### Which of the crystals that contain aluminium has the required effective hole mass

Among 8 crystals that contain aluminium, which has an effective hole mass of 0.357 mₑ, within 0.020 mₑ? We calculate the effective hole mass for one candidate after another with revPBE+D3(BJ) in Quantum ESPRESSO. These calculations start from structures relaxed with PBEsol. The table lists the minimum direct gap of every candidate, taken from earlier calculations.

```
candidate,structure,minimum direct gap (eV)
GaAlN2,P3m1,2.9
AlGa2In3N6,P31m,0.7
AlGa2As3,I-4m2,0.9
GaAl3N4,P3m1,3.4
Al2AsP,Pmn2_1,1.7
Al4SbAs2P,P3m1,0.5
AlBAsN,R3m,0.7
AlGaInAs3,P3m1,0.3
```

For crystals that contain aluminium, earlier results indicate that the effective hole mass is mostly larger where the minimum direct gap is larger. The choice of candidates follows this trend. For AlGa2As3, the first candidate, the calculation gives 0.136 mₑ. The result is below target, so a larger minimum direct gap is called for. Al2AsP has 1.7 eV and comes out at 0.351 mₑ. The result meets the target of 0.357 mₑ, so this is the crystal that was looked for.